# Isotropic strain required for a target volume per atom in PbO2 (rutile)

This record addresses the following question: at which isotropic strain does the volume per atom of PbO2 (rutile) reach 15.25 Å³, within 0.07 Å³? The answer is determined by calculations with PBEsol in the unnamed code. Calculations are available only at the following settings: 0, +0.6, +1.2, +1.8, +2.4 and +3 %.

At 0 %, the initial calculation yields 14.20 Å³. As a stretched lattice has more volume per atom, and the value obtained so far was too low, the search continued with +0.6 %. The result was 14.46 Å³. From the last two points, a linear estimate puts the target at roughly +2.42 %. The nearest setting is +2.4 %, where the result is 15.25 Å³. This value lies within the tolerance of the target, and the search stops after three runs.